# Finding the right thickness of a film with (100) faces for a target mean nearest-neighbour distance of Ta4NbC5 (C2/m)

At what thickness of a film with (100) faces is the mean nearest-neighbour distance of Ta4NbC5 (C2/m) equal to 2.0570 Å, within 0.0050 Å? We settle this with PBE calculations in the unnamed plane-wave code. Only the settings 4.6, 9.1, 13.7 and 18.3 Å can actually be computed here.

We start at 18.3 Å and get 2.1621 Å. We started at the edge of the range and landed too high. From here the search can only go one way, so we try 9.1 Å. This gives 2.1116 Å. Right direction, too small a step. Going on to 4.6 Å gives 2.0566 Å. This lands close enough to 2.0570 Å, and we stop.